# Finding a crystal with the right formation energy among crystals that contain copper

We have 9 crystals that contain copper, and we want the one whose formation energy comes to -2.0457 eV/atom, give or take 0.0300 eV/atom. Each candidate gets its own PBE calculation in CP2K 2026.2.

Here is the mean nearest-neighbour distance for each candidate, known from earlier calculations:

| candidate | structure | mean nearest-neighbour distance (Å) |
|---|---|---|
| TiCuSn | P6_3mc | 2.694 |
| Cu2Se3S | Pm | 2.369 |
| TaAl8CuRh2 | Cmmm | 2.593 |
| Ta2CuAgO6 | R32 | 2.042 |
| ScCuTe2 | R-3m | 2.896 |
| ZrZn2Cu4GeS8 | Amm2 | 2.326 |
| InCuTe2 | C2/m | 2.886 |
| LaCuSi | P6_3/mmc | 2.713 |
| AlCuS2 | I-42d | 2.292 |

To choose the next candidate, we lean on earlier results for crystals that contain copper, which show that those with a larger mean nearest-neighbour distance mostly have a higher formation energy.

The first candidate is InCuTe2, which gives -0.1328 eV/atom. The result exceeds the target. The next choice, Ta2CuAgO6, has a smaller mean nearest-neighbour distance of 2.042 Å and gives -2.0437 eV/atom. So this crystal is the one we wanted, and we are done.